We look for the biaxial strain in its plane at which AlSe (single layer) has a film height of 4.946 Å, within 0.007 Å, and run MACE-MPA-0 calculations in MACE to find it. For this question, the data set offers runs at -2, -1, 0, +1 and +2 % and nowhere else.

Starting at 0 %, the calculation gives 4.872 Å. The value lies below the target. A single run cannot tell the direction, so we try -1 % next and obtain 4.909 Å. A straight line through the two latest runs hits the target at roughly -2.0 %. At -2 %, the nearest available setting, the result is 4.945 Å. The result is close enough to the target, and no further run is needed.